At which pressure does the extinction coefficient at 589 nm of ZrHf2N2 (R3m) come to 2.733, within 0.005? This question is addressed by LAK calculations performed with VASP 6.6.1. All structures had been optimised with r2SCAN before the present calculations. The settings considered here are limited to 0, 2.5, 5 and 10 GPa.

The search begins at 0 GPa, where the value is 2.636. Because the first run, performed at the limiting setting, fell short of the target, the search is confined to one side, and 5 GPa is evaluated next, yielding 2.669. The last step went the right way but stopped short of the target, so 10 GPa is tried next, returning 2.734. The target is reproduced within the tolerance, and the search terminates at this point. Interpolation indicates that exactly 2.733 corresponds to roughly 9.92 GPa.

The table below collects every run reported here, in the sequence in which it was performed.

| pressure (GPa) | extinction coefficient at 589 nm |
|---|---|
| 0 | 2.636 |
| 5 | 2.669 |
| 10 | 2.734 |